**Search over biaxial strain in the (001) plane for a chosen density of GeSnO4 (P2_1/c)**

The aim is to find the biaxial strain in the (001) plane that brings the density of GeSnO4 (P2_1/c) to 6.39 g/cm³, with a tolerance of 0.01 g/cm³. Runs were done with PBE in VASP 6.6.1. The available settings are limited to -0.5, 0, +0.5 and +1 %.

At +1 %, a value of 6.27 g/cm³ is obtained. The value so far is too low. Since stretching a crystal usually lowers its density, the next run uses +0.5 %, which gives 6.31 g/cm³. A straight line through the last two runs reaches the target at about -0.50 %. The nearest available setting is -0.5 %, which gives 6.39 g/cm³. That lies within the tolerance, and no further runs were needed.